Finding the pressure at which GaInAs2 (P-4m2) has the desired change in volume per atom

Calculations with revTPSS, run in VASP 6.6.1, are used to find the pressure that gives GaInAs2 (P-4m2) a change in volume per atom of −7.783 % within 0.300 %. The available settings are limited to 1.5, 3, 4.5 and 6 GPa, and no runs can be made at other values.

The initial run at 4.5 GPa gives a value of −6.314 %. Since the result lies above the target and the direction is not yet known, a second run is made at 3 GPa, giving −4.456 %.

By a linear estimate from the last two runs, the target lies near 5.7 GPa. The closest available setting, 6 GPa, gives −7.992 %. Since this is within the tolerance, the search is closed, having taken three runs in total.